**Adjusting biaxial strain in the (11-20) plane to set the volume per atom of TaNbCN (P-6)**

Calculations with PBE in Quantum ESPRESSO were used to find the biaxial strain in the (11-20) plane that brings the volume per atom of TaNbCN (P-6) to 11.96 Å³ within 0.02 Å³. Within this data set, the setting takes the values -0.75, 0, +0.75 and +1.5 % only.

The search starts at 0 %, with a result of 11.90 Å³.

It is known that stretching a crystal usually gives it more volume. As the value so far is too low, the next run used +1.5 % and yielded 12.12 Å³.

A straight line through the last two runs reaches the target at about +0.41 %. The nearest available setting is +0.75 %, which gives 12.01 Å³.

The results at the neighbouring settings 0 % and +0.75 % enclose the target of 11.96 Å³, and both miss it by more than the tolerance. The closest value, 12.01 Å³, belongs to +0.75 %. Linear interpolation places the target near +0.41 %.